This page records a search among 11 crystals with the fluorite structure for a Fermi velocity of 8.3 ×10⁵ m/s, within 0.3 ×10⁵ m/s. Each candidate is calculated in turn with rSCAN in GPAW.

The volume per atom of each candidate, known from earlier calculations, is listed in the table below.

| candidate | volume per atom (Å³) |
|---|---|
| NiSi2 | 13.05 |
| RuSi2 | 14.98 |
| HfH2 | 8.67 |
| AuSn2 | 25.48 |
| IrSn2 | 21.46 |
| ZrH2 | 9.14 |
| PdSn2 | 22.70 |
| LaH2 | 15.13 |
| ZrSe2 | 23.67 |
| TiH2 | 7.10 |
| GeSn2 | 27.63 |

Among crystals with the fluorite structure, a larger volume per atom has mostly been found together with a higher Fermi velocity in earlier results. The choice of the next candidate was guided by this.

1. For NiSi2, the first candidate, a Fermi velocity of 6.7 ×10⁵ m/s is calculated.
2. Since the value is too low, a larger volume per atom is looked for. LaH2 (15.13 Å³) is chosen and gives 5.4 ×10⁵ m/s.
3. Against the rule of thumb, LaH2 led further from the target, which shows that more than the volume per atom matters. The search is continued nonetheless. With the result below the target, IrSn2 is calculated next, as its volume per atom of 21.46 Å³ is larger. This yields 8.2 ×10⁵ m/s.

The search is complete at this point. The crystal sought is this one, found after three runs.